Candidates from crystals that contain indium for a required band gap

Aim: among 10 crystals that contain indium, find one with a band gap of 4.26 eV (tolerance 0.05 eV). Each candidate is calculated in turn with LDA, using CP2K. Before these runs the structures were relaxed with a different method, r2SCAN. Known mean atomic mass for all candidates:

```
candidate          mean atomic mass (u)
ScIn2BN4 (C2/m)                   42.68
Y6ScInN8 (C2/m)                   50.33
AlInBSb3 (Cm)                     86.32
In4Cu5Sn (Cm)                     89.57
Ga3In2N5 (R3m)                    50.88
InNi (CsCl type)                  86.76
ScGa2In3N6 (C2/m)                 51.08
In2CuGeO6 (P-6m2)                 46.18
GaInF6 (R-3)                      37.32
InGaZnO4 (R3m)                    44.85
```

In earlier results for crystals that contain indium, a smaller band gap was mostly found together with a higher mean atomic mass. This steers the choice.

Run 1: ScIn2BN4, with a band gap of 0.40 eV. Since the last result is too low, tried GaInF6 (a lower mean atomic mass, 37.32 u) and got 4.29 eV. This crystal meets the target of 4.26 eV. Search ended after two runs.